### Finding the share of Zn replaced by Hg that gives ZnSe (wurtzite) the wanted density

For ZnSe (wurtzite), we search for the share of Zn replaced by Hg that gives a density of 6.23 g/cm³ within 0.10 g/cm³, calculating each setting with Stillinger-Weber in LAMMPS. Keep in mind that calculations are available only at 0, 25, 50, 75 and 100 %, so the answer has to be one of these settings.

At 50 %, the first calculation yields 6.95 g/cm³.

The value is above the target. With only one point we cannot yet tell the direction, so we try 75 %, which gives 7.64 g/cm³.

A linear estimate from the last two points puts the target near 24 %. We take the closest setting, 25 %, and obtain 6.16 g/cm³.

That is close enough to the target of 6.23 g/cm³, and the search ends after three runs.